Our goal is a band gap of 1.212 eV, within 0.050 eV, among 16 crystals of space group I-4m2 that contain arsenic. We compute the band gap of one candidate after another with PBE in FLEUR. All structures here are relaxed beforehand with PBEsol. We already know the mean atomic mass of every candidate, as the table shows.

| candidate | mean atomic mass (u) |
|---|---|
| GaIn2As3 | 87 |
| In3SbAs2 | 103 |
| AlGa2SbAs2 | 73 |
| InB2AsP2 | 46 |
| Ga2InB2As5 | 65 |
| Ga4InSb3As2 | 91 |
| Ga3AsP2 | 58 |
| B3AsN2 | 23 |
| In3As2N | 85 |
| Al3As2N | 41 |
| In5SbAs4 | 100 |
| Al2GaAs3 | 58 |
| Al2InAs3 | 66 |
| Al3SbAs2 | 59 |
| Ga3Sb2As | 88 |
| Al2GaSb2As | 74 |

Earlier results for crystals of space group I-4m2 that contain arsenic show that those with a higher mean atomic mass mostly have a smaller band gap. We use this to guide the choice.

We start with Ga3AsP2, whose band gap comes out at 1.348 eV. Since the value lies above the target, we move to a higher mean atomic mass and take Ga2InB2As5, at 65 u. It yields 0.257 eV. We fit a straight line to the last two results and read off a mean atomic mass of about 59 u. Next is Al3SbAs2, whose mean atomic mass of 59 u is closest. It gives 1.180 eV. That value matches the target, 1.212 eV, and the search ends after three runs.